Screening crystals of three elements by effective hole mass

The goal is a crystal with an effective hole mass of 0.74 mₑ, within 0.02 mₑ. The candidates are 9 crystals of three elements. We compute them one after another with GLLB-SC in GPAW. Before computing these properties, we relaxed each structure with r2SCAN. Previous calculations provide the band gap for all candidates. The table below collects them.

| candidate | band gap (eV) |
|---|---|
| SrCa2P2 (P-3m1) | 3.43 |
| Hf5GeN8 (R-3m) | 1.95 |
| ZrHfSe4 (P2_1/m) | 1.38 |
| CdPbSe2 (P6_3mc) | 2.15 |
| Si3Sn2C (P321) | 0.86 |
| Si4GeSn (Imm2) | 0.47 |
| B3P2N (Cmc2_1) | 1.24 |
| CaSnN2 (R-3m) | 1.41 |
| ZnPbS2 (R3m) | 1.96 |

Among crystals of three elements, those with a larger band gap mostly have a larger effective hole mass, according to earlier results. The search uses this trend. Our first candidate, Si4GeSn, yields 0.19 mₑ. The result is too low. We therefore pick a crystal with a larger band gap: ZnPbS2, at 1.96 eV. It gives 0.75 mₑ. The target, 0.74 mₑ, is thus met by this crystal. In total the search took two runs.